We are looking among 15 crystals of space group P3m1 that contain carbon for one with a bulk modulus of 230 GPa, give or take 10 GPa. Candidates are calculated one by one with PET-OMat-S in UPET.

We already have the formation energy of every candidate from earlier calculations. The table sums it up.

| candidate | formation energy (eV/atom) |
|---|---|
| Hf3Nb3CN5 | -1.298 |
| HfNb2CN2 | -1.049 |
| TiSnPbC | 0.475 |
| Ti2MoCN2 | -1.083 |
| Ti4WCN4 | -1.064 |
| Ta2Mo4CN5 | -0.543 |
| ZrAl2W3C2 | -0.208 |
| In2CS | 0.251 |
| Ti2VSiC4 | -0.080 |
| TaCr2CN2 | -0.496 |
| TiGe3C4 | 0.275 |
| TaSi2Ge2C | 0.303 |
| TaSi5C6 | -0.135 |
| TiCrSiC3 | 0.089 |
| Ta3NbC2 | -0.604 |

For crystals of space group P3m1 that contain carbon, earlier results point to a trend: as the formation energy goes up, the bulk modulus mostly goes down. So a higher formation energy suggests a lower bulk modulus, and we pick accordingly. Starting with In2CS, we get a bulk modulus of 62 GPa. That is too low, so we move to a crystal with a lower formation energy: HfNb2CN2, at -1.049 eV/atom. It gives 266 GPa. Since the value is too high, we try Ta3NbC2, which has a higher formation energy of -0.604 eV/atom. Result: 226 GPa. This is the crystal we were looking for, so the search stops after three runs.